# Point defects in crystals that contain germanium screened by defect formation energy

The aim was to find which of 12 point defects in crystals that contain germanium had a defect formation energy of 3.240 eV, within 0.100 eV. The defect formation energy was calculated for one candidate at a time with LDA in CP2K. Before the search, the outward shift of the neighbours of each candidate was already known from earlier calculations:

| candidate | crystal structure | defect | mean outward shift of neighbours (Å) |
|---|---|---|---|
| Ge2Sb2Te5 | P-3m1 | Ge vacancy, cell of 35 atoms | -0.017 |
| ScGe2SbTe5 | P3m1 | Sb-on-Ge antisite (site 2 of 2), cell of 36 atoms | 0.088 |
| Si2GeSn | Pmm2 | Ge vacancy, cell of 31 atoms | -0.254 |
| GeSb4Te7 | P-3m1 | Te vacancy (site 2 of 4), cell of 35 atoms | -0.167 |
| GeSeS | – | S vacancy, sheet, cell of 35 atoms | 0.280 |
| SiGe2SnO8 | P2 | Si-on-Ge antisite (site 1 of 2), cell of 24 atoms | -0.068 |
| GeSb2Te2Se2 | R3m | Sb-on-Te antisite (6-fold site), cell of 28 atoms | -0.057 |
| SiGe5 | Imm2 | Ge vacancy (next to 2 Ge and 2 Si), cell of 29 atoms | -0.326 |
| GeSn3 | P2/m | Ge-on-Sn antisite (next to 2 Ge and 2 Sn), cell of 32 atoms | -0.118 |
| SiGe | Imm2 | Si vacancy (site 3 of 5), cell of 31 atoms | -0.178 |
| ZnGeSb2 | I-42d | Zn vacancy, cell of 31 atoms | -0.325 |
| TiGe2SnO8 | Cmmm | Sn-on-Ge antisite, cell of 24 atoms | 0.109 |

In earlier results for point defects in crystals that contain germanium, those with a larger outward shift of the neighbours mostly had a lower defect formation energy, and this trend guided the search.

The first candidate was the Ge-on-Sn antisite in GeSn3, with a defect formation energy of 0.058 eV.

Being too low, this pointed to a crystal with a smaller outward shift of the neighbours. The choice was the Ge vacancy in SiGe5, with -0.326 Å, and it gave 3.181 eV.

The search ended here, since this crystal was the one being looked for.